For CdSbS2Cl (Pnma), we search for the share of Cd replaced by Hg that gives a volume per atom of 25.413 Å³, within 0.040 Å³. Each run uses PBE in VASP 6.6.1. Only 0, 25, 50, 75 and 100 % are available as settings for the runs.

Our first run uses 0 % and returns 24.562 Å³.

Our first run sits at an extreme setting, and its value comes out too low. Only settings on one side remain, so we try 50 % next, which gives 24.886 Å³.

The last step goes the right way but not far enough, so we continue to 75 %. It gives 25.143 Å³.

The direction is right but the step falls short. A run at 100 % gives 25.430 Å³.

This lies within the tolerance, so the search stops here after four runs.

Here are all of these runs in one table, in the order we ran them.

```
share replaced (%),volume per atom (Å³)
0,24.562
50,24.886
75,25.143
100,25.430
```